## Screening crystals that contain bromine for a set value of band gap

We look for a crystal among 11 crystals that contain bromine with a band gap of 3.282 eV, to within 0.100 eV. Each run covers one candidate, with LDA in PySCF 2.15.1. The structures used here had been relaxed with r2SCAN+D3(BJ).

For guidance, the table gives the mean atomic mass of every candidate, already known.

<table>
<tr><th>candidate</th><th>mean atomic mass (u)</th></tr>
<tr><td>PBr3 (P6_3)</td><td>68</td></tr>
<tr><td>W2As2IBr (Pm)</td><td>121</td></tr>
<tr><td>SiBr4 (P-43m)</td><td>70</td></tr>
<tr><td>W4As4I3Br (Pm)</td><td>125</td></tr>
<tr><td>HfBr4 (P-43m)</td><td>100</td></tr>
<tr><td>WAsBr (Pm)</td><td>113</td></tr>
<tr><td>SnBr4 (P2_1/c)</td><td>88</td></tr>
<tr><td>GeBr4 (P-43m)</td><td>78</td></tr>
<tr><td>HgBr2 (Cmc2_1)</td><td>120</td></tr>
<tr><td>W4As4IBr3 (Pm)</td><td>117</td></tr>
<tr><td>IrBr3 (C2/m)</td><td>108</td></tr>
</table>

Earlier results for crystals that contain bromine show that those with a higher mean atomic mass mostly have a smaller band gap. This guides the choice.

The first calculation, for SnBr4, gives 2.312 eV. Too low. We move to a lower mean atomic mass and take SiBr4 (70 u), which gives 3.262 eV. This crystal is therefore the one looked for. Search complete after two runs.